Goal: a transverse strain of 0.18 % (within 0.04 %) for GaSe (I4/mcm), reached by changing the strain along [110] under uniaxial stress. Calculations were done with MACE-MPA-0 in MACE 0.3.16. Runs were only possible at -2.4, -1.2, +1.2 and +2.4 %.

We started at +2.4 %, which gave -0.35 %. Because a crystal that is stretched in one direction usually shrinks across it and the last result was too low, the next setting followed directly: +1.2 %. Its run gave -0.18 %. A linear estimate from the last two runs gave about -1.3 %. At -1.2 %, the nearest available setting, the result was 0.19 %. The value was within the tolerance, so we stopped after three runs.